### Finding the share of Co replaced by Ir that gives TiCoSb (half-Heusler) a chosen density

Here we look for the share of Co replaced by Ir at which the density of TiCoSb (half-Heusler) equals 9.247 g/cm³, within 0.100 g/cm³, based on PET-OMat-S calculations in UPET 0.3.1. Runs are available only at the following settings: 0, 25, 50, 75 and 100 %.

The search starts at 25 %, which gives 8.162 g/cm³. The value is below the target, and a single run cannot tell the direction. A second run at 0 % gives 7.423 g/cm³. From a straight line through the two latest results, the target should be reached at roughly 62 %. At 50 %, the nearest setting available, the result is 8.875 g/cm³. That moved in the right direction, though not far enough. The next run, at 100 %, gives 10.223 g/cm³. The last two runs, joined by a straight line, give an estimate of about 64 %. The next run therefore goes to 75 %, the nearest available setting, giving 9.550 g/cm³. No setting meets the tolerance. The target of 9.247 g/cm³ lies between the results for 50 % and 75 %, but neither is close enough. The closest is 75 %, with 9.550 g/cm³. A straight line between the two results reaches 9.247 g/cm³ at about 64 %.